Target: a mean nearest-neighbour distance of 2.29 Å, within 0.02 Å, among 13 crystals that contain mercury. Candidates are run one by one with PBE+D3 in SIESTA 5.4.2.

Already available for all candidates is the mean atomic mass:

```
candidate,structure,mean atomic mass (u)
ZnHg4Te5,I-4m2,151
Hg2TeSe,R3m,152
Cu2HgSiSe4,I-4,84
Hg6PbSe7,R3m,140
MgHgSe2,P3m1,96
Hg4Te3Se,P-43m,158
MgHgS2,R3m,72
Hg6PbS7,R3m,117
Mg2CdHg3Te6,C2,127
CaHgF4,Cmmm,53
MgHgI4,P-4m2,122
HgTe,P3_221,164
ZnHg4S5,R3m,103
```

Among crystals that contain mercury, a higher mean atomic mass has mostly gone with a larger mean nearest-neighbour distance in earlier results, and the choice follows this.

The first candidate is ZnHg4Te5. Its mean nearest-neighbour distance comes out at 2.81 Å. Too high. Next comes MgHgS2, with a lower mean atomic mass of 72 u, giving 2.48 Å. The result exceeds the target, so the search moves to a lower mean atomic mass: CaHgF4 (53 u) yields 2.28 Å. This is the crystal the search was for, and no further candidate is checked.